# Finding the pressure at which NiCu7 (Cmmm) reaches a target volume per atom

The question is at which pressure the volume per atom of NiCu7 (Cmmm) reaches 11.09 Å³, within 0.05 Å³. We answer it with EAM calculations in LAMMPS 22 Jul 2025. The available runs are at 0, 4, 8, 12 and 16 GPa only.

The first run, at 0 GPa, gives 11.72 Å³.

The value so far is too high. Since pressure lowers the volume per atom, the next setting to try is 8 GPa, and it gives 11.08 Å³.

That is within the tolerance, so the search stops here.